# Matching a target band gap within a set of crystals that contain arsenic

This section searches 14 crystals that contain arsenic for a band gap of 0.8 eV within 0.1 eV. Each candidate is calculated in turn with HSEsol in VASP. For the structures, we rely on a prior relaxation with PBE. Each candidate comes with a known mean atomic mass, collected in the table below.

| candidate | structure | mean atomic mass (u) |
|---|---|---|
| GaAlAs2 | R3m | 62 |
| Al5In3As2P6 | C2 | 51 |
| GaIn2As2P | P3m1 | 80 |
| Ga3SbAs2 | P3m1 | 80 |
| Ga3As2P | I-4m2 | 65 |
| In3SbAs2 | I-4m2 | 103 |
| In4As3P | Amm2 | 89 |
| Al3As2P | P3m1 | 44 |
| GaInAsP | Pmm2 | 73 |
| LiCrAsI | P3m1 | 65 |
| Ga7Sb3As3P | P1 | 79 |
| Au2BiAsO8 | C2 | 67 |
| Au2AsPO8 | C2 | 52 |
| MgSnAs2 | Ima2 | 73 |

Earlier results for crystals that contain arsenic show that those with a higher mean atomic mass mostly have a smaller band gap. This guides the choice of candidates.

The search starts at Au2BiAsO8, whose band gap is 2.5 eV. To bring the result down, we take a crystal with a higher mean atomic mass, namely In4As3P at 89 u. Its result is 0.3 eV. Since the result is too low, the next candidate has a lower mean atomic mass. We choose GaIn2As2P (80 u) and obtain 0.2 eV. Contrary to the rule of thumb, GaIn2As2P takes the result further from the target, which shows that the mean atomic mass is not all that counts. We continue with GaInAsP, whose mean atomic mass is lower at 73 u, because the last result is too low. This yields 0.8 eV. The result matches the target within the tolerance, which identifies this crystal as the one sought.